Among 14 crystals of space group R-3m, one with a transverse speed of sound of 3.1 km/s within 0.1 km/s is sought. The calculations use PET-OMat-S in UPET 0.3.1, one candidate at a time. The mean atomic mass is already known for each candidate and is listed below.

```
candidate    mean atomic mass (u)
TiNiSi4                     36.48
RbNbN2                      51.60
FeRu                        78.46
CuAg2O2                     62.26
Ta3W2C5                     97.06
Co3Ge2S2                    55.17
FeCoPt2                    126.23
Al4Ni2AgRu                  54.28
Cs4NbBiCl12                 69.94
Sc4AlN5                     27.68
Zr5Al2C3                    54.61
Ta6Al7                      98.04
Ag4Pt                      125.31
SrHfN2                      73.53
```

Guiding the choice is a rule from earlier results for crystals of space group R-3m: as mean atomic mass rises, transverse speed of sound mostly falls. A first calculation on CuAg2O2 yields 1.6 km/s. The value lies below the target. A candidate with a lower mean atomic mass is needed. TiNiSi4, at 36.48 u, gives 4.0 km/s. Joining the last two results by a straight line gives a mean atomic mass of about 46.15 u. RbNbN2, with 51.60 u, is nearest among those left and yields 3.7 km/s. Since the result is above the target, Co3Ge2S2 is chosen next for its higher mean atomic mass of 55.17 u. Its result is 3.1 km/s. This crystal is the one that was looked for, and the search ends here.